This search looks for the biaxial strain in the (010) plane that gives Si (C2/m) a volume per atom of 21.880 Å³, within 0.060 Å³. All runs use Stillinger-Weber in LAMMPS. Calculations can be done for 0, +1.2, +2.4 and +3.6 % and for no other settings.

The first run is at 0 %. It gives 21.128 Å³. Current value: too low. Since stretching a crystal usually gives it more volume, the search moves toward +1.2 %. The run at +1.2 % gives 21.432 Å³.

Right direction, too short a step. Next: +3.6 %. Result: 22.050 Å³. By a straight line through the last two results, the target lies near +2.9 %. +2.4 % is the closest setting available. It yields 21.739 Å³. +2.4 % and +3.6 % are adjacent settings. Their results bracket the target of 21.880 Å³. Neither lies within the tolerance. The nearer one is +2.4 %, giving 21.739 Å³. The target would be reached at about +2.9 % on a straight line between them.

The table below gives every run described above, in order.

```
strain (%),volume per atom (Å³)
0,21.128
1.2,21.432
3.6,22.050
2.4,21.739
```